A search over biaxial strain in the (0001) plane for a chosen strain normal to the plane of GaAlN2 (P3m1)

This search concerned the biaxial strain in the (0001) plane needed for GaAlN2 (P3m1) to reach a strain normal to the plane of 1.15 %, within 0.10 %. The strain normal to the plane was calculated with PBE, using VASP. The calculations were restricted to the settings -2.4, -1.2, +1.2 and +2.4 %, and no other values were accessible.

The first run, at +1.2 %, gave -0.58 %.

The result up to this point had been too low. As a crystal that is stretched in a plane usually gets thinner across it, -2.4 % lay on the side that should correct this, and it gave 1.13 %. Since this fell within the tolerance, the search stopped after two runs.